The strain along [11-20] under uniaxial stress at which the transverse strain of In3SbAs2 (P3m1) reaches 0.452 %, within 0.050 %, was sought by calculations at the PBEsol level with VASP. The accessible settings are restricted to -1.5, -0.75, +0.75 and +1.5 %, and no runs are possible at any other value.

At +0.75 %, a value of -0.249 % was obtained in the first run. A value that is too low has been obtained up to this point. Since a crystal that is stretched in one direction usually shrinks across it, the setting -1.5 % is selected next, and the result is 0.454 %. The target of 0.452 % is thus met within the tolerance, and the search is ended after two runs.